**Si5SnC6 (Cm) and the share of Si replaced by Ge needed for a target shear modulus**

To find where the shear modulus of Si5SnC6 (Cm) comes to 129 GPa, within 1 GPa, we vary the share of Si replaced by Ge and calculate each setting with PET-OMAD-S in UPET. Each candidate setting must come from this list: 0, 20, 60, 80 and 100 %.

At 100 %, the calculation returns 124 GPa. The search starts at an extreme setting, and the value there is too low. That leaves only one direction to go. Setting 80 % comes next and yields 129 GPa. This result lies close enough to the target of 129 GPa, and the search ends after two runs.